The aim was to find which of 13 crystals that contain palladium had a maximum zone-centre phonon frequency without LO shift of 385 cm⁻¹, within 20 cm⁻¹. The maximum zone-centre phonon frequency without LO shift was calculated for one candidate at a time with PBEsol in the unnamed code. Earlier calculations had already given the mean nearest-neighbour distance of every candidate. These values are listed below.

| candidate | mean nearest-neighbour distance (Å) |
|---|---|
| Pd2BC2 (I4/mmm) | 1.714 |
| NiPd2IrGe2 (P4/nmm) | 2.418 |
| PdIrO2 (R-3m) | 2.005 |
| PdRu3 (Cu3Au type) | 2.679 |
| PdPt3 (I4/mmm) | 2.758 |
| AuPd2Sn (Heusler) | 2.776 |
| AgPd2Sn (P-6m2) | 2.680 |
| Fe2PdRu (P4/mmm) | 2.547 |
| AgAuPdSn2 (P3m1) | 2.732 |
| MgPd (CsCl type) | 2.723 |
| ZnNiPd2 (P4/mmm) | 2.571 |
| LaGa2Pd2 (I4/mmm) | 2.672 |
| Pd3RuSi8 (Pm-3m) | 2.444 |

The choice was guided by earlier results for crystals that contain palladium, in which a larger mean nearest-neighbour distance mostly went with a lower maximum zone-centre phonon frequency without LO shift.

For AgAuPdSn2, the first candidate, the maximum zone-centre phonon frequency without LO shift came out as 177 cm⁻¹. This was too low, so a crystal with a smaller mean nearest-neighbour distance came next: ZnNiPd2, whose mean nearest-neighbour distance was 2.571 Å. It gave 242 cm⁻¹. The result was too low. Next came Pd3RuSi8, with a smaller mean nearest-neighbour distance of 2.444 Å, which gave 383 cm⁻¹. This one fell within the tolerance and was taken as the result of the search for 385 cm⁻¹.